Aim: the thickness of a film with (001) faces that brings the mean nearest-neighbour distance of MoB (Cmcm) to 2.036 Å, within 0.001 Å. Method: r2SCAN in GPAW. I can run the calculations only at the following settings: 6.1, 7.7, 9.2 and 10.7 Å.

At 10.7 Å, the first calculation yields 2.048 Å. The first run, at the extreme end of the available settings, gave a result that was too high, so only the settings on one side of it remain. I continue with 7.7 Å, which gives 2.036 Å. This meets the target of 2.036 Å: at 7.7 Å, the value is 2.036 Å. The search took two runs.